A target transverse speed of sound among crystals of space group P4/mmm

Among 15 crystals of space group P4/mmm, we look for one with a transverse speed of sound of 1.60 km/s, to within 0.10 km/s. Calculations use PBEsol in VASP 6.6.1, one candidate per run.

For each candidate, the mean nearest-neighbour distance from earlier calculations is listed here.

| candidate | mean nearest-neighbour distance (Å) |
|---|---|
| Y2AsP | 2.839 |
| TaMo2 | 2.738 |
| NiPtRu2 | 2.621 |
| BeNiPt2 | 2.525 |
| ScMnS2 | 2.549 |
| LiLa | 3.328 |
| WTeO6 | 1.897 |
| HfTaC2 | 2.250 |
| HfNbCN | 2.230 |
| NbPtRu2 | 2.730 |
| Nb3AlRu2 | 2.729 |
| VRh | 2.631 |
| InNi2Cu | 2.597 |
| NaAgBr2 | 2.882 |
| InPt5P | 2.532 |

Among crystals of space group P4/mmm, a larger mean nearest-neighbour distance has mostly gone with a lower transverse speed of sound in earlier results, and this guides which candidate we try. We start with HfNbCN. Its transverse speed of sound comes out as 4.25 km/s. The value is above the target. A larger mean nearest-neighbour distance is therefore sought, and LiLa (3.328 Å) is calculated next, giving 1.64 km/s. The value is within the tolerance, so the search ends with this crystal after two runs.